### Control of the mean nearest-neighbour distance of MoSe2 (single layer) by way of the biaxial strain in its plane

At which biaxial strain in its plane does the mean nearest-neighbour distance of MoSe2 (single layer) reach 2.586 Å, within 0.001 Å? Calculations with RPBE in SIESTA 5.4.2 are used to find out. The accessible settings are limited to -1, -0.5, 0, +0.5 and +1 %.

The search begins at -1 %, which gives 2.578 Å.

So far the result is too low. It is known that stretching a crystal usually moves its atoms apart. The search therefore moves to -0.5 %, which gives 2.582 Å.

The last two runs, joined by a straight line, meet the target near 0.00 %. Of the available settings, 0 % is closest. It gives 2.586 Å.

The search ends here, after three runs. The result is within the tolerance.